We want the strain along [010] under uniaxial stress at which the mean nearest-neighbour distance of FePI (Pmn2_1) reaches 2.3395 Å, within 0.0005 Å, and we find it with PBEsol calculations in VASP. The runs are limited to -2, -1, 0, +1 and +2 %, and nothing in between.

Our first try is at +2 %, and it comes out at 2.3464 Å.

Right now we are too high. Here the physics helps: stretching a crystal usually moves its atoms apart. That points us to 0 %, which gives 2.3417 Å.

A straight line through our last two results says about −0.9 %. We pick −1 %, the setting nearest to it, and get 2.3393 Å.

We are within the tolerance now, so we can stop. In total it takes three runs.

Here are all the runs we just went through, in the order we made them.

| strain (%) | mean nearest-neighbour distance (Å) |
|---|---|
| 2 | 2.3464 |
| 0 | 2.3417 |
| −1 | 2.3393 |